The biaxial strain in its plane is adjusted until the mean nearest-neighbour distance of Cu2WS4 (single layer) lies within 0.001 Å of 2.278 Å. Each run uses rev-vdW-DF2 as implemented in CP2K 2026.2. Only the settings 0, +1, +2 and +4 % are accessible in the calculations.

A first calculation is made at 0 %. It yields 2.272 Å. It is known that stretching a crystal usually moves its atoms apart. With the current value too low, this fixes the side on which the next setting lies. The run at +1 % gave 2.275 Å. Following a straight line through the two latest results, the target should lie near +2.0 %. The run is made at +2 % and yields 2.278 Å. This value is within the tolerance. The search ends after three runs.